### Search for a target density among crystals that contain iron

The aim is to find, among 12 crystals that contain iron, one with a density of 7.115 g/cm³ to within 0.200 g/cm³. Candidates are calculated one after another using vdW-DF-C09 in SIESTA 5.4.2. The mean atomic mass is already known for every candidate and is listed below.

| candidate | structure | mean atomic mass (u) |
|---|---|---|
| VFeO4 | Cmmm | 28.5 |
| FeNiPd2 | P2/m | 81.8 |
| Y3Sc3FeSb2 | Amm2 | 77.9 |
| Ti2FeTe3Se | Cm | 87.6 |
| SrFeO3 | cubic perovskite | 38.3 |
| Ti2FeSeS3 | Cm | 46.7 |
| FeNi2O3 | P-3m1 | 36.9 |
| ScFeBi2O6 | R-3 | 61.5 |
| FePt | R-3m | 125.5 |
| NbFeO4 | I-4m2 | 35.5 |
| BiFeO3 | R3c | 62.6 |
| Ca2Fe2S2OF2 | I4/mmm | 34.4 |

Previous results show a trend within crystals that contain iron: a higher mean atomic mass mostly goes with a higher density. The search uses this to choose.

Calculation begins with FePt, which gives 15.233 g/cm³.

The value is above the target. Moving to a lower mean atomic mass, the search turns to Ti2FeSeS3 (46.7 u), which gives 4.995 g/cm³.

A linear estimate puts the target at a mean atomic mass of about 63.0 u. Of the remaining crystals, BiFeO3 is nearest, at 62.6 u, and it yields 8.582 g/cm³.

A straight line through the last two results places the target at a mean atomic mass of about 56.1 u. Of the remaining candidates, ScFeBi2O6 comes closest (61.5 u), and it gives 7.944 g/cm³.

The search ended without a match. Based on the results gathered and the rule that guided the search, the wanted crystal was expected to have a mean atomic mass between 46.7 u and 61.5 u, yet none of the untried candidates fell within that range. The closest result was that of ScFeBi2O6, at 7.944 g/cm³.